The search concerns SrSnO3 (Imma) and asks which share of O replaced by S brings its lattice parameter c to 5.7669 Å, within 0.0030 Å. The answer is obtained from HISS calculations in the unnamed code. Calculations are available only at 0, 2.78, 4.17 and 16.67 %.

At 2.78 %, the starting point, the calculation gives 5.7204 Å. The value is too low, and one run alone does not indicate the direction of change. A second run at 4.17 % is therefore made, giving 5.7266 Å. A linear estimate from the last two runs places the target at about 13.2 %. The run is made at 16.67 %, the nearest available setting, and gives 5.7658 Å. The result meets the target of 5.7669 Å within the tolerance, so the search stops after three runs.

For reference, all runs are collected in the table below in chronological order.

| share replaced (%) | c (Å) |
|---|---|
| 2.78 | 5.7204 |
| 4.17 | 5.7266 |
| 16.67 | 5.7658 |